Determination of the pressure at which WMoSe2S2 (P3m1) attains a target lattice parameter a

The aim is to find the pressure at which the lattice parameter a of WMoSe2S2 (P3m1) equals 3.2068 Å to within 0.0010 Å. Calculations were performed with PBE+D3(BJ) in VASP 6.6.1. Within this data set, the setting takes the values 0, 0.5, 1, 1.5 and 2 GPa only.

The first run, at 0 GPa, gives 3.2124 Å.
The value obtained so far is too high, and pressure usually shortens the lattice parameters. The search therefore moved to 0.5 GPa, where the result is 3.2074 Å.
The deviation from the target of 3.2068 Å is within the tolerance, and the search ends after two runs.